Target for this search: a Fermi velocity of 1.7 ×10⁵ m/s, within 0.1 ×10⁵ m/s, among 11 crystals of space group F-43m that contain ruthenium. Candidates are calculated in turn with PBEsol in GPAW. From earlier calculations, volume per atom is already known for each candidate:

<table>
<tr><th>candidate</th><th>volume per atom (Å³)</th></tr>
<tr><td>AlNiAgRu</td><td>13.594</td></tr>
<tr><td>AlCoAgRu</td><td>13.609</td></tr>
<tr><td>MgZrAlRu</td><td>16.767</td></tr>
<tr><td>AlNiRhRu</td><td>12.705</td></tr>
<tr><td>MgZrZnRu</td><td>16.404</td></tr>
<tr><td>AlCoCuRu</td><td>12.171</td></tr>
<tr><td>CoNi2Ru</td><td>11.457</td></tr>
<tr><td>AlAgPtRu</td><td>14.624</td></tr>
<tr><td>MgZrInRu</td><td>18.067</td></tr>
<tr><td>MgZrGaRu</td><td>16.595</td></tr>
<tr><td>AlNiRuW</td><td>13.247</td></tr>
</table>

For crystals of space group F-43m that contain ruthenium, earlier results indicate that Fermi velocity is mostly higher where volume per atom is larger. The search uses this to pick candidates.

1. A first calculation on MgZrAlRu yields 3.4 ×10⁵ m/s.
2. Since the result is too high, AlNiRhRu is chosen next for its smaller volume per atom of 12.705 Å³, and it gives 2.2 ×10⁵ m/s.
3. Since the result is above the target, CoNi2Ru is chosen next for its smaller volume per atom of 11.457 Å³. Its result is 1.6 ×10⁵ m/s.

The search is complete after three runs, since this crystal meets the target.